We search for the biaxial strain in the (010) plane that brings the density of ZnCd2Te3 (Imm2) to 5.847 g/cm³, allowing 0.010 g/cm³, using PET-MAD-S 1.6 in UPET. The available runs cover -3, -2, -1 and 0 % and no other settings.

At 0 %, the first result is 5.678 g/cm³. Setting -1 % is tried next and gives 5.746 g/cm³. The choice follows from the last result being too low, since stretching a crystal usually lowers its density. The last step went the right way but not far enough, so we continue to -2 %. It gives 5.811 g/cm³. A straight line through the last two runs reaches the target at about -2.6 %. The nearest available setting is -3 %, which gives 5.874 g/cm³. Between the neighbouring settings -3 % and -2 %, the result passes 5.847 g/cm³, but neither setting lands within the tolerance. The best available is -3 %, which gives 5.874 g/cm³. Interpolating linearly between the two results gives an estimate of about -2.6 %.